### Finding the strain along [001] under uniaxial stress that gives NbW2MoSe8 (Pmm2) its wanted transverse strain

For NbW2MoSe8 (Pmm2), we search for the strain along [001] under uniaxial stress that yields a transverse strain of -0.223 % within 0.040 %, running rev-vdW-DF2 calculations in VASP. Runs are available at -2, -1, +1 and +2 % and at no other settings.

At -1 %, the first calculation yields 0.199 %.

The search now has a value that is too high. Because a crystal that is stretched in one direction usually shrinks across it, it turns to +1 %, and this run produces -0.225 %.

This is within the tolerance of the target value, so the search ends.

From an interpolation between the runs, exactly -0.223 % falls at about +0.99 %.